For Sr2TiSnO6 (P4/mmm) I wanted the pressure at which the mean nearest-neighbour distance reaches 2.117 Å, within 0.002 Å. I searched for it with PBEsol calculations in VASP. The settings are limited to 0, 3, 6 and 9 GPa, so any run has to use one of them.

The search began at 0 GPa, with a result of 2.130 Å. The current value is too high. Pressure usually brings the atoms closer together, so I chose 3 GPa as the next setting. It gave 2.118 Å. Since this lies within the tolerance, no further runs were needed. The search took two runs in total.